### Searching crystals of three elements for a crystal with a wanted minimum direct gap

We search 10 crystals of three elements for one with a minimum direct gap of 0.6 eV (to within 0.1 eV), calculating candidates one by one with rev-vdW-DF2 in CP2K.

For each candidate, the volume per atom is already known from earlier calculations:

| candidate | structure | volume per atom (Å³) |
|---|---|---|
| SrBrF | P4/nmm | 21.9 |
| PtSnS4 | P3m1 | 21.3 |
| Sn2TeSe | P2_1/m | 31.6 |
| BaLiBi | P-6m2 | 34.1 |
| KSnSb | P6_3mc | 37.6 |
| AlBN2 | P-62m | 11.2 |
| Hg2ICl | I4mm | 32.6 |
| Ca2SnO4 | Imma | 15.2 |
| MoSeS | P6_3mc | 19.5 |
| W2Te3S | Cm | 25.0 |

Among crystals of three elements, a larger volume per atom has mostly gone with a smaller minimum direct gap in earlier results. We use this to pick candidates.

1. W2Te3S comes first, and its minimum direct gap is 0.9 eV.
2. The result is above the target. Next is Sn2TeSe, with a larger volume per atom of 31.6 Å³, giving 0.6 eV.

With this result the crystal meets the target of 0.6 eV, and we stop after two runs.